**Crystals that contain titanium: locating a crystal with a prescribed volume per atom**

We searched 9 crystals that contain titanium for a crystal whose volume per atom equals 22.0 Å³ to within 0.4 Å³, calculating one candidate at a time with vdW-DF-C09 in SIESTA.

The following table gives the mean atomic mass of each candidate, which was available beforehand.

```
candidate,mean atomic mass (u)
HfTi3CN3 (Amm2),47.02
Ti2FeTe3Se (Cm),87.62
Ca2TiGeN4 (I-4),32.09
NaScTi2O6 (P4/mmm),25.97
TiNiP2Se6 (C2),64.23
Zr3Ti3Hg2 (R32),102.31
TiAl4Co2Pt (Amm2),58.59
Ti4AlW2Sn (R-3m),88.11
NaTi2BiO6 (P4/mmm),42.37
```

Earlier results for crystals that contain titanium had shown a tendency for those with a higher mean atomic mass to have a larger volume per atom as well, and the search made use of this.

1. The initial candidate, NaScTi2O6, gave a volume per atom of 11.0 Å³.
2. The value was below the target. A crystal with a higher mean atomic mass, Ti2FeTe3Se at 87.62 u, was calculated next and yielded 21.9 Å³.

This crystal met the requirement, and the search ended after two runs.